### Screening crystals that contain oxygen for a target density

To find a density of 4.880 g/cm³ within 0.200 g/cm³ among 12 crystals that contain oxygen, we calculated the candidates one at a time with TPSS in VASP 6.6.1.

Here is the mean atomic mass of every candidate, known beforehand:

\begin{tabular}{lr}
\hline
candidate & mean atomic mass (u) \\
\hline
In6WO12 (R-3) & 56.04 \\
Ba2TaGaO6 (P4/mmm) & 62.13 \\
AlInO3 (R3m) & 37.96 \\
PrO (rock salt) & 78.45 \\
Sr2TiSnO6 (P4/mmm) & 43.78 \\
ScAlO3 (R3m) & 23.99 \\
Cs2BaV4O12 (P4/mmm) & 42.05 \\
YAlO3 (I4/mcm) & 32.78 \\
Sr2HfGeO6 (Fm-3m) & 52.24 \\
BaSrZr2O6 (Fm-3m) & 50.34 \\
Ba3HfTi2O9 (Amm2) & 55.35 \\
Y2Si2O7 (C2/m) & 31.45 \\
\hline
\end{tabular}

Earlier results for crystals that contain oxygen show that those with a higher mean atomic mass mostly have a higher density. This helps decide which candidate to try next. We start with Cs2BaV4O12, which gives 3.436 g/cm³. Since that is too low, we pick Ba3HfTi2O9, whose mean atomic mass is higher at 55.35 u. Its result is 6.755 g/cm³. Going by a linear estimate through the last two results, the target needs a mean atomic mass of about 47.84 u. Next is BaSrZr2O6, closest at 50.34 u, which gives 5.686 g/cm³. The last two results, joined by a straight line, point to a mean atomic mass near 46.56 u. Of the remaining crystals, Sr2TiSnO6 fits best (43.78 u). Its result is 5.636 g/cm³. We stopped here without finding a suitable crystal. Judging by the data collected and the rule that guided the choices, a mean atomic mass from 42.05 u to 43.78 u is what's needed. None of the candidates not yet computed sits in that window. The best we got was 5.636 g/cm³, for Sr2TiSnO6.